# Exercise: setting the mean nearest-neighbour distance of Ge3N4 (P6_3/m) by changing the biaxial strain in the (0001) plane

Here the task is to tune the biaxial strain in the (0001) plane until the mean nearest-neighbour distance of Ge3N4 (P6_3/m) is 1.825 Å, within 0.002 Å. The runs are done with PET-OMAD-S in UPET 0.3.1. The available runs cover -3.6, -2.4, -1.2 and 0 %, and no other settings.

At 0 %, the first calculation gives 1.836 Å. We move to -1.2 %, since the value so far is too high and stretching a crystal usually moves its atoms apart. This run gives 1.825 Å. That meets the target of 1.825 Å within the tolerance, and the search ends.